# Target density for TiWO5 (I4mm): search over pressure

This search targets a density of 4.32 g/cm³, within 0.01 g/cm³, for TiWO5 (I4mm), varying the pressure. All runs use PET-MAD-S 1.6+D3(BJ) in UPET 0.3.1. Runs can be performed at 0, 1.5, 3 and 6 GPa, and at no other setting.

The search starts at 1.5 GPa, with a result of 4.37 g/cm³.

It is known that pressure raises the density. As the value was too high, the search moved to 0 GPa, and the result was 4.32 g/cm³. The result agrees with the target of 4.32 g/cm³ within the tolerance, so no further runs were made.